Our question is simple to state: what thickness of a hydrogen-capped film with (001) faces brings the minimum direct gap of Si (diamond) to 1.37 eV, to within 0.07 eV? Calculations with r2SCAN in VASP will tell us. Runs are available at 4.1, 6.8, 9.5 and 12.2 Å and at no other settings.

We start at 6.8 Å and get 1.93 eV. That is too high. With one run we cannot yet tell which way to go, so we try 9.5 Å next and get 1.54 eV. Since the last step helped but fell short, the next run is at 12.2 Å, further along. It gives 1.33 eV. This result is close enough to the target, so the search stops after three runs.